Searching among crystals that contain iron for a crystal with a given maximum zone-centre phonon frequency without LO shift

The task is to pick from 10 crystals that contain iron one whose maximum zone-centre phonon frequency without LO shift is 246 cm⁻¹, to within 20 cm⁻¹. I run PET-OMat-S calculations in UPET 0.3.1 for one candidate after another. Earlier calculations give the mean nearest-neighbour distance of each candidate, as listed below.

```
candidate    structure  mean nearest-neighbour distance (Å)
FeNi7             C2/m                                2.480
CdFe6Si           R-3m                                2.402
Zr2Fe           I4/mcm                                2.711
FeGe3Te2SeS         Pm                                2.614
Fe3Co8Pd          P2/m                                2.476
FeSi2           P4/mmm                                2.353
FeCo4Pt3        I4/mmm                                2.631
HfFe2O4         spinel                                2.034
FeBC            P6_3mc                                1.754
FeW3             Fm-3m                                2.679
```

Among crystals that contain iron, a larger mean nearest-neighbour distance has mostly gone with a lower maximum zone-centre phonon frequency without LO shift in earlier results, and this guides my choice.

1. My first choice is Fe3Co8Pd, which gives 274 cm⁻¹.
2. The result is above the target. Next I try FeNi7, whose mean nearest-neighbour distance is larger (2.480 Å), and obtain 297 cm⁻¹.
3. Contrary to the rule of thumb, FeNi7 brings me further from the target. I note that the mean nearest-neighbour distance is not all that counts and carry on. To bring the value down I need a larger mean nearest-neighbour distance, so I calculate FeCo4Pt3 (2.631 Å) and find 242 cm⁻¹.

That matches the target of 246 cm⁻¹ within the tolerance, so I stop here.